The task is to find, among 13 crystals that contain copper, a crystal whose density is 5.4 g/cm³, with a tolerance of 0.2 g/cm³. Each candidate is calculated in turn using PET-OMat-S in UPET. The mean atomic mass of each candidate is known already. The values are these:

```
candidate,mean atomic mass (u)
LiCuPO4 (R-3),23.6
CuWN2 (P6_3/mmc),68.8
Li4AlCu2Ag (R-3m),36.2
GdCuSb (P6_3/mmc),114.2
CoCu (P4/nmm),61.2
CoCu4O5 (P3m1),39.3
Cu2SiSnP4 (I-4),49.7
CuGe2 (Fmmm),69.6
Al2CuRu (Cmme),54.6
VCu2 (Immm),59.3
Co5NiCu2 (P2/m),60.1
ZrCuAgS3 (Cmcm),59.8
Co3Ni2Cu2 (I4mm),60.2
```

Among crystals that contain copper, a higher mean atomic mass has mostly gone together with a higher density in earlier results, and this is used to choose among the candidates. Starting with CoCu, we obtain a density of 9.0 g/cm³. The result is above the target. We therefore move to a lower mean atomic mass and take Li4AlCu2Ag (36.2 u), which gives 4.3 g/cm³. From the last two results, a straight line suggests a mean atomic mass of about 42.1 u. The remaining candidate closest to this is CoCu4O5 (39.3 u), giving 5.6 g/cm³. The result fits the target, so this is the crystal in question. In all, three runs were made.